We determine the biaxial strain in the (001) plane at which ScAlN2 (P-4m2) attains an elastic constant C44 of 56 GPa to within 1 GPa, using PBEsol in Quantum ESPRESSO. Runs can be carried out only at -2.4, -1.6, -0.8 and 0 %, with no intermediate settings.

The first run, at 0 %, gives 71 GPa. The opening run at the edge of the range produced a value that is too high. With one side excluded, the search continues at -1.6 %, which yields 62 GPa. A straight line through the last two runs reaches the target at about -2.67 %. The nearest available setting, -2.4 %, gives 56 GPa. No further adjustment is required, as this result meets the tolerance.